## Matching a set substitution energy among gold-doped crystals

Target: a substitution energy of 4.60 eV, within 0.20 eV, among 10 gold-doped crystals. Calculations run one candidate at a time, with MACE-MPA-0 in MACE. Each candidate and its distance to the site's neighbours, computed earlier:

| candidate | crystal structure | defect | mean distance to neighbours (Å) |
|---|---|---|---|
| Ru | hcp | Au-doped, cell of 36 atoms | 2.7448 |
| CuSn | NiAs type | Au-doped, cell of 32 atoms | 2.7888 |
| MgCN2 | P6_3/mmc | Au-doped, cell of 72 atoms | 2.3993 |
| In3Ni2 | P-3m1 | Au-doped, cell of 30 atoms | 2.8907 |
| Mg2ZnS3 | Immm | Au-doped, cell of 30 atoms | 2.6930 |
| Ta | bcc | Au-doped, cell of 32 atoms | 2.8922 |
| ZnCdGe2P4 | I-4 | Au-doped, cell of 32 atoms | 2.4519 |
| Ba2ZnSb2 | Ibam | Au-doped, cell of 30 atoms | 2.8910 |
| AlCu | NiAs type | Au-doped, cell of 36 atoms | 2.7429 |
| AlPt3 | Cu3Au type | Au-doped, cell of 32 atoms | 2.8049 |

Guide for the choice: in earlier results for gold-doped crystals, distance to the site's neighbours and substitution energy mostly move in opposite directions, a larger distance to the site's neighbours with a lower substitution energy.

The search begins with Au-doped CuSn, whose substitution energy is -0.34 eV.

To raise the result, the next crystal has a smaller distance to the site's neighbours: Au-doped MgCN2, at 2.3993 Å. Its calculation gives 5.21 eV.

Linear estimate from the last two results: a distance to the site's neighbours of about 2.4421 Å. Next is Au-doped ZnCdGe2P4 (2.4519 Å), the closest left, with 0.15 eV.

Search closed without a match. The results so far and the search rule put the wanted distance to the site's neighbours between 2.3993 Å and 2.4519 Å, but no untried candidate falls in that range. Closest: Au-doped MgCN2, at 5.21 eV.